Using Quantum ESPRESSO with PBEsol, we determined which pressure brings the lattice parameter c of SrTiO3 (P4mm) to 3.8712 Å, allowing a deviation of 0.0020 Å. Runs are available at 0, 1.5, 3 and 6 GPa and at no other settings.

The first run, at 0 GPa, gives 3.9034 Å. The value obtained so far is too high. Since pressure usually shortens the lattice parameters, the next run was made at 1.5 GPa, which gives 3.8862 Å. A straight line through the last two runs reaches the target at about 2.8 GPa. The nearest available setting is 3 GPa, which gives 3.8726 Å. This lies within the tolerance, and the search ends here.